# Finding the biaxial strain in the (110) plane at which LaCuSO (P4/nmm) attains a chosen minimum optical phonon frequency

The aim here is to find at which biaxial strain in the (110) plane the minimum optical phonon frequency of LaCuSO (P4/nmm) comes to 52.13 cm⁻¹, within 0.40 cm⁻¹. I answer this with PBE calculations in VASP. Calculations can be carried out only at the following settings: 0, +0.5, +1 and +1.5 %.

I began at 0 % and obtained 61.05 cm⁻¹. Starting from an extreme setting gave a value that was too high. With every remaining setting on one side, +0.5 % was tried next, and the result was 58.19 cm⁻¹. The last two runs, joined by a straight line, point to about +1.56 %. At +1.5 %, the closest available setting, I obtained 52.40 cm⁻¹. With this value inside the tolerance, I stopped the search after three runs in total.